Which biaxial strain in the (0001) plane brings the minimum direct gap of W4Se3S5 (P3m1) to 1.63 eV, within 0.02 eV? Calculations with PBE+D3(BJ), carried out in VASP, settle this. The available runs are limited to -3, -2, -1 and 0 %.

The first run, at 0 %, gives 1.26 eV. With the first run at the edge of the range and its value too low, one side of the range is closed. The next run is at -2 %. Its value is 1.57 eV. A further step in the same direction is needed. The run at -3 % gives 1.62 eV. The tolerance is satisfied. The search therefore ends.